**ScNiSb (half-Heusler): finding the biaxial strain in the (111) plane for a given volume per atom**

Which biaxial strain in the (111) plane gives ScNiSb (half-Heusler) a volume per atom of 18.82 Å³, within 0.02 Å³? Runs with PET-OMat-S in UPET settle this. Calculations can only be run at the following settings: -0.5, 0, +0.5 and +1 %.

At 0 % the result is 18.95 Å³. So far the result is too high, and stretching a crystal usually gives it more volume. This points to −0.5 %, where we obtain 18.82 Å³. That lies within the tolerance, and the search is complete after two runs.